**Finding the biaxial strain in the (0001) plane that gives ZrHf2Te2Se4 (P3m1) the wanted mean nearest-neighbour distance**

The question for ZrHf2Te2Se4 (P3m1) is at which biaxial strain in the (0001) plane its mean nearest-neighbour distance reaches 2.751 Å, within 0.001 Å. I am answering it with rev-vdW-DF2 calculations in VASP. I can only run calculations at the following settings: -1, 0, +1 and +2 %.

My first calculation was at +2 %. The result is 2.766 Å.

The value so far was too high. Since stretching a crystal usually moves its atoms apart, I moved to 0 %, on the side this points to, and obtained 2.751 Å.

This result lies within the tolerance, and I ended the search at this point.